Which of 8 crystals that contain lanthanum has a minimum direct gap of 3.3 eV, within 0.1 eV? The minimum direct gap is calculated for one candidate at a time, with rVV10 in Quantum ESPRESSO 7.5. The crystal structures had been relaxed with PBEsol before these calculations. For all candidates, the mean atomic mass is known in advance. The values are as follows.

```
candidate   structure  mean atomic mass (u)
KLaS2            R-3m                    61
LaCuS2         P2_1/c                    67
LaYO3           P-3m1                    55
LaAlO3           Imma                    43
LaBiO3            R3c                    79
CsLaTe2          R-3m                   132
KLaTe2           R-3m                   108
Cs2NaLaCl6      Fm-3m                    64
```

The search was guided by earlier results for crystals that contain lanthanum. In these, the minimum direct gap is mostly smaller where the mean atomic mass is higher.

The search starts with Cs2NaLaCl6. The result is 5.0 eV.

This is too high. A crystal with a higher mean atomic mass is next. This is KLaTe2, with a mean atomic mass of 108 u. It gives 2.0 eV.

A straight line through the last two results puts the target at a mean atomic mass of about 89 u. Of the remaining candidates, LaBiO3 comes nearest, with 79 u. It gives 3.3 eV.

This is the crystal that was looked for. No further crystals were checked.